Finding the pressure that gives Ba2LaSbO6 (C2/m) a chosen band gap

For Ba2LaSbO6 (C2/m), the band gap should reach 6.201 eV, within 0.020 eV. The pressure needed is found with HSE06@PBE in GPAW 26.7.0. These calculations use structures previously relaxed with PBEsol. Calculations are available only at 0, 3, 6 and 12 GPa.

At 0 GPa, the first run gives 5.919 eV. Too low at the end of the range: the first run leaves only one side to search. Running 3 GPa next gives 6.090 eV. Through the last two results, a straight line meets the target at about 4.9 GPa, so the next run is at 6 GPa. It gives 6.199 eV. That is close enough to 6.201 eV. The search needed three runs in all.